Setting the minimum direct gap of AlAs (zinc blende) by varying the thickness of a film with (110) faces

Our question concerns AlAs (zinc blende): which thickness of a film with (110) faces yields a minimum direct gap of 1.46 eV within 0.05 eV? We proceed by running PBEsol calculations in GPAW. Calculations are available only at 6.1, 10.1, 14.2 and 18.2 Å, so the answer has to be one of these settings.

The first run, at 10.1 Å, gives 1.23 eV.
We are below the target, but one result is not enough to fix the direction. A run at 6.1 Å gives 0.52 eV.
This went the wrong way, and the next run is therefore at 18.2 Å, on the opposite side, giving 1.45 eV.
This lies within the tolerance, so 1.46 eV counts as reached after three runs in total.

The complete sequence of runs is set out in the following table.

```
thickness (Å),minimum direct gap (eV)
10.1,1.23
6.1,0.52
18.2,1.45
```